## Screening crystals that contain titanium for a set refractive index

Here we ask which of 13 crystals that contain titanium comes within 0.010 of a refractive index of 2.267. Calculations with r2SCAN in the unnamed plane-wave code are run for one candidate after another. Earlier calculations provide the band gap of every candidate, as listed here.

\begin{tabular}{lr}
\hline
candidate & band gap (eV) \\
\hline
TiO2 (P6\_222) & 3.900 \\
HfTiGe2O8 (Immm) & 2.015 \\
BaSrTi2O6 (Cm) & 2.641 \\
Y2Ti2O7 (Fd-3m) & 3.284 \\
Ti3GeN4O2 (P1) & 2.647 \\
CaTiO3 (cubic perovskite) & 2.319 \\
ZrTiPb2O6 (I4mm) & 2.612 \\
SrMgTi2O6 (Fm-3m) & 2.368 \\
TiO2 (C2/m) & 3.202 \\
PbTiO3 (R3m) & 2.612 \\
CdTiO3 (R-3) & 3.520 \\
CaTiO3 (R-3) & 4.148 \\
Zr2HfTiO8 (I-42m) & 3.910 \\
\hline
\end{tabular}

We can use what earlier results tell us about crystals that contain titanium. In these, the ones with a larger band gap mostly have a lower refractive index, and this steers the search. First up is PbTiO3. Its refractive index is 2.574. We are too high, which points to a crystal with a larger band gap. With 3.900 eV, TiO2 (P6_222) fits, and it gives 1.841. A straight line through the last two results puts the target at a band gap of about 3.151 eV. Of the candidates left, TiO2 (C2/m) comes nearest (3.202 eV), and it gives 2.352. Joining the last two results with a straight line points to a band gap of about 3.318 eV. Among the remaining crystals, Y2Ti2O7 is closest with 3.284 eV. It yields 2.319. That is too high, so next we take a crystal with a larger band gap: CdTiO3, whose band gap is 3.520 eV. It gives 2.275. That does it: CdTiO3 gives 2.275, close enough to 2.267, and we needed five runs.